At what pressure does Ti4Co7Si3Ge3 (R3m) reach a mean nearest-neighbour distance of 2.3929 Å, within 0.0010 Å? I worked it out with MACE-MPA-0 calculations in MACE 0.3.16. For this I'm restricted to runs at 0, 2, 4 and 8 GPa.

First I tried 0 GPa. That gives 2.4008 Å. So far the value is too high. We know that pressure usually brings the atoms closer together, so the next setting I tried was 2 GPa. It gave 2.3935 Å. This is close enough to 2.3929 Å, so no further runs were needed.